**Screening crystals that contain aluminium for a target minimum direct gap**

WC+SOC calculations in GPAW 26.7.0, done one candidate at a time, are used to find which of 9 crystals that contain aluminium has a minimum direct gap within 0.040 eV of 1.916 eV. The structures were not relaxed with the method used for these calculations. They come from an earlier relaxation with r2SCAN.

The mean atomic mass of each candidate is already known and is listed below.

| candidate | structure | mean atomic mass (u) |
|---|---|---|
| Al2GaInP4 | P3m1 | 45.3 |
| AlGa2In3P6 | Pm | 58.1 |
| AlGa2As2P | Imm2 | 57.9 |
| AlAgS2 | P-4m2 | 49.7 |
| AlAgSe2 | P-4m2 | 73.2 |
| AlB2SbP2 | P3m1 | 38.7 |
| Al2GaInN4 | P3m1 | 36.8 |
| AlAgTe2 | P-4m2 | 97.5 |
| SrTiAl2O6 | R32 | 28.5 |

We can use a trend from earlier results for crystals that contain aluminium: those with a higher mean atomic mass mostly show a smaller minimum direct gap.

We start with Al2GaInP4, which gives 1.020 eV.

This is too low, so we move to a crystal with a lower mean atomic mass: SrTiAl2O6, with 28.5 u. It gives 1.914 eV.

This crystal therefore meets the target of 1.916 eV, and the search is complete.